This section looks for the volume per atom that gives Au (fcc) a pressure of 11.1 GPa, within 1.0 GPa. All runs use BLYP in VASP 6.6.1. Calculations are available only at 17.123, 17.902, 18.681 and 21.793 Å³.

Run 1 is at 18.681 Å³ and gives 5.2 GPa.

A result that is too low calls for a change of setting. The change is chosen because a smaller volume means a higher pressure. 17.902 Å³ is taken next. It yields 11.6 GPa. The target of 11.1 GPa is reached within the tolerance. The search ends after two runs.